Among 13 crystals of space group P6_3/mmc, a crystal with a bulk modulus of 75.6 GPa, within 5.0 GPa, is sought. Candidates are calculated one after the other with PBE in CP2K 2026.2. Earlier calculations provide the mean nearest-neighbour distance of every candidate, as shown below.

| candidate | mean nearest-neighbour distance (Å) |
|---|---|
| Hf2SN2 | 2.250 |
| AlN | 1.913 |
| Ti2AlN | 2.272 |
| HfC | 2.204 |
| C | 1.545 |
| Sn | 2.886 |
| Al | 2.838 |
| LaLuO3 | 2.240 |
| LaMoGe3 | 2.726 |
| ScN | 2.151 |
| YP | 2.770 |
| YN | 2.326 |
| Cu | 2.577 |

The selection is guided by a trend seen in earlier results for crystals of space group P6_3/mmc: where the mean nearest-neighbour distance is larger, the bulk modulus is mostly lower.

A first calculation was made for Cu, giving 142.3 GPa. That is too high, so the next candidate should have a larger mean nearest-neighbour distance: Al, with a mean nearest-neighbour distance of 2.838 Å. It gives 78.1 GPa. Since this crystal meets the target, it is taken as the result of the search, which required two runs.